We searched for the biaxial strain in the (001) plane that brings the net spin moment per atom of CoNiPt2 (Pmmm) to 0.69 μB within 0.01 μB, using LDA in VASP. Structures were relaxed beforehand with PBEsol. The calculations are limited to -4.5, -3, -1.5 and 0 %.

A first calculation at 0 % yields 0.75 μB. With the first run at an extreme setting and its value too high, the search can only continue to one side. -3 % gives 0.69 μB. This lies close enough to the target of 0.69 μB, and the search is complete after two runs.